The task for HfC (zinc blende) is to find the strain along [001] under uniaxial stress that brings its density to 10.138 g/cm³, within 0.004 g/cm³, using PET-OMat-S+D3(BJ) calculations in UPET. Runs can be done at -1.5, 0, +1.5 and +3 % only.

At +3 %, the first calculation returns 10.056 g/cm³. Because stretching a crystal usually lowers its density, a value that is too low means stepping toward +1.5 %. Result: 10.085 g/cm³. Drawing a straight line through the two latest results puts the target at about -1.2 %, so -1.5 % is used as the nearest available setting. Result: 10.137 g/cm³. That is within tolerance, so the search stops here.